Calculations with PET-OMat-S, run in UPET, were used to find the share of Se replaced by Bi that brings the lattice parameter c of CuBSe2 (I-42d) to 9.679 Å, allowing a deviation of 0.008 Å. For this question the available runs cover 0, 5, 12.5 and 25 % only.

At 12.5 %, the starting point, the calculation yields 9.809 Å. The result is above what is sought. To learn which way the setting should change, a second calculation is done at 0 %, which gives 9.684 Å. The result lies within the allowed deviation from the target, so the search ends after two runs.